Using rev-vdW-DF2 in VASP, we look for the pressure that brings the lattice parameter a of InSbAsP (R3m) to 4.0447 Å, within 0.0060 Å. The runs can only be made at the following settings: 0, 1, 2 and 4 GPa.

The search begins with a run at 0 GPa, which gives 4.1060 Å. To correct a value that is too high, we use the fact that pressure usually shortens the lattice parameters. This leads to 2 GPa, and the run gives 4.0476 Å. With this result close enough to 4.0447 Å, the search ends after two runs.